Target: a lattice parameter c of 13.3782 Å for NbAsP (Cm), within 0.0030 Å, reached by adjusting the share of Nb replaced by Ta. Each run is a PBEsol calculation in GPAW. The available settings are limited to 0, 25, 50, 75 and 100 %.

First, 75 % is tried, giving 13.3463 Å.

The value is too low, and the direction to go is not yet clear. A second run at 50 % gives 13.3654 Å.

A straight line through the last two runs reaches the target at about 33 %. The nearest available setting, 25 %, gives 13.3801 Å.

With this, the target of 13.3782 Å is matched within the tolerance. The search ends here.

A summary of every run is given below, in the order of execution.

\begin{tabular}{lr}
\hline
share replaced (\%) & c (Å) \\
\hline
75 & 13.3463 \\
50 & 13.3654 \\
25 & 13.3801 \\
\hline
\end{tabular}